# Screening crystals of space group R-3m for a target Debye temperature

The task is to find, among 13 crystals of space group R-3m, a crystal with a Debye temperature of 192.15 K. The tolerance is 20.00 K. The calculations use r2SCAN in VASP 6.6.1, one candidate at a time.

We already have the volume per atom of each candidate from earlier calculations. The values are as follows.

| candidate | volume per atom (Å³) |
|---|---|
| LaTlS2 | 29.36 |
| TaPd | 16.38 |
| NbPt | 16.38 |
| CoPdO2 | 10.27 |
| K4CdP2 | 36.11 |
| Cs4TeS | 52.50 |
| LaTlTe2 | 38.31 |
| BaTiF6 | 14.26 |
| AlPt | 14.79 |
| Rh3Si2Se2 | 16.16 |
| AuSn | 22.81 |
| ZrTaC2 | 12.01 |
| LaTlSe2 | 32.35 |

Among crystals of space group R-3m, a larger volume per atom mostly goes with a lower Debye temperature. Earlier results show this. We use it to choose the next candidate.

1. The search begins with LaTlTe2, which gives 159.95 K.
2. The value lies below the target. So the next candidate should have a smaller volume per atom. We take K4CdP2, whose volume per atom is 36.11 Å³. The result is 201.26 K.

This crystal meets the target within the tolerance. No further candidates are needed.